Biaxial strain in its plane as a means of setting the film height of TaS2 (single layer)

Calculations with PBEsol in GPAW are used to locate the biaxial strain in its plane at which the film height of TaS2 (single layer) reaches 3.05 Å to within 0.01 Å. Runs are limited to 0, +0.75, +1.5 and +3 %, and no intermediate settings are available.

The initial calculation at 0 % yields 3.07 Å. At the extreme setting used first, the value was too high. Settings on one side are therefore the only ones left, and +0.75 % was tried next. It gave 3.05 Å. The deviation from the target is now within the tolerance. In all, two runs were made.